At which biaxial strain in the (100) plane does SiGeSn (Cm) have a density of 4.572 g/cm³, to within 0.010 g/cm³? Calculations with PET-OMat-S in UPET 0.3.1 are used to answer this. We can run the calculations at 0, +0.8, +1.6 and +2.4 %, and at no other settings.

The search begins at 0 %, which gives 4.597 g/cm³.

So far the result is too high. It is known that stretching a crystal usually lowers its density. Following this, the search moves to +0.8 % and obtains 4.549 g/cm³.

At this point the search stops with no setting inside the tolerance. For the neighbours 0 % and +0.8 % the results enclose 4.572 g/cm³, and the nearer one is +0.8 %, with 4.549 g/cm³. Drawing a straight line between the two results gives about +0.42 % for the target.